I searched for the strain along [001] under uniaxial stress at which the minimum direct gap of WMoO6 (Pmm2) comes to 0.83 eV, with a tolerance of 0.01 eV, running PBE+rVV10L+U in VASP. The crystal structures come from a prior PBEsol relaxation. Runs are only possible at -0.75, 0, +0.75 and +1.5 %, so I'll stick to those.

My first run was at 0 %, which gives 0.87 eV. This is above the target, but one run isn't enough to know where to go, so the second run was at -0.75 %, giving 0.83 eV. That meets the target within the tolerance, after two runs.